## A wanted electronic permittivity within a set of crystals of space group P-42_1m

The task is to find, among 9 crystals of space group P-42_1m, one whose electronic permittivity is 6.184 to within 0.060. Each candidate is calculated in turn with PBEsol in VASP.

Before starting, it helps to look at what is already known. The minimum direct gap of each candidate has been calculated before and is given below.

| candidate | minimum direct gap (eV) |
|---|---|
| HfSnO4 | 2.552 |
| MgS3 | 1.773 |
| MgTaNbO6 | 2.463 |
| ZrHfO4 | 3.752 |
| TiGeO4 | 1.444 |
| HfTiO4 | 2.451 |
| HfSiO4 | 3.064 |
| ZrGeO4 | 2.523 |
| HfGeO4 | 2.513 |

Earlier results for crystals of space group P-42_1m show that those with a larger minimum direct gap mostly have a lower electronic permittivity. We use this to guide the choice.

We start with ZrGeO4. Its electronic permittivity is 4.981.

Since we are below the target, we move to a smaller minimum direct gap. The candidate is TiGeO4 (1.444 eV), and it gives 6.204.

So this crystal fits the target within the tolerance, and we stop here.